Which of 14 crystals of space group P4/mmm has a longitudinal speed of sound of 6.139 km/s, within 0.100 km/s? To answer this, the longitudinal speed of sound is calculated candidate by candidate at the SevenNet-0 level using SevenNet. Earlier calculations provide the volume per atom for every candidate, as summarised in the following table.

| candidate | volume per atom (Å³) |
|---|---|
| Ba3ZrSn2O9 | 14.939 |
| TiSnSO2 | 14.972 |
| ZnCuO2 | 9.846 |
| Zr2CN | 12.755 |
| CsLaGe2O6 | 12.271 |
| Zr3AlIn2 | 21.390 |
| CrNi2Mo | 12.263 |
| BaSrRu2O6 | 13.023 |
| TiCrN2 | 9.334 |
| MnPd | 15.284 |
| BeFeNi2 | 10.229 |
| FeHgPt2 | 16.189 |
| TiPd | 15.767 |
| TaAlCo2 | 13.012 |

Previous results for crystals of space group P4/mmm reveal an inverse correlation: those with a larger volume per atom mostly exhibit a lower longitudinal speed of sound. This informs the order of evaluation. The initial calculation, for Zr3AlIn2, returns a longitudinal speed of sound of 4.230 km/s. As this falls short of the target, a crystal with a smaller volume per atom is chosen next: TiPd, with 15.767 Å³, which gives 4.599 km/s. Since the result lies below the target, the next candidate should have a smaller volume per atom. The choice is Zr2CN (12.755 Å³), giving 7.737 km/s. A straight line through the last two results places the target at a volume per atom of about 14.289 Å³. Of the remaining candidates, Ba3ZrSn2O9 (14.939 Å³) comes closest and gives 6.225 km/s. The result agrees with 6.139 km/s within the tolerance, so this crystal is the one sought.